**Exercise: the volume per atom of IrWO5 (Amm2) as a function of the biaxial strain in the (001) plane**

Using VASP 6.6.1 and rSCAN, we search for the biaxial strain in the (001) plane at which IrWO5 (Amm2) reaches a volume per atom of 12.792 Å³ within 0.030 Å³. Calculations are available only at the following settings: -1.6, -0.8, 0, +0.8 and +1.6 %.

A first calculation at 0 % returns 13.109 Å³. So far the result is too high. We know that stretching a crystal usually gives it more volume. Following that, the next run uses -1.6 % and yields 12.780 Å³. Here the result meets the target within the tolerance, and the search is complete after two runs.